### BaCaTi2O6 (Fm-3m): biaxial strain in the (001) plane required for a target mean nearest-neighbour distance

At which biaxial strain in the (001) plane does the mean nearest-neighbour distance of BaCaTi2O6 (Fm-3m) come to 2.143 Å, within 0.002 Å? This is determined with PET-OMat-S+D3(BJ) in UPET. Computations were restricted to -2.4, -1.2, 0, +1.2 and +2.4 %.

We start at 0 %, which gives 2.133 Å.

As stretching a crystal usually moves its atoms apart and the result so far is too low, the search moves to +2.4 %, giving 2.143 Å. The target of 2.143 Å is thus met within tolerance, after two runs.